Biaxial strain in the (100) plane needed for a chosen in-plane stress in Zr3S4 (Cmmm)

I look for the biaxial strain in the (100) plane that gives Zr3S4 (Cmmm) an in-plane stress of 2.00 GPa, within 0.50 GPa. Method: PBE, run in VASP. I can only run the calculation at -3, -1.5, +1.5 and +3 %.

At +3 % the result is 4.43 GPa.

Current result: too high. Because more stretching needs more tensile stress, the next setting is +1.5 %. It gives 2.32 GPa.

That meets the target of 2.00 GPa, and I end the search.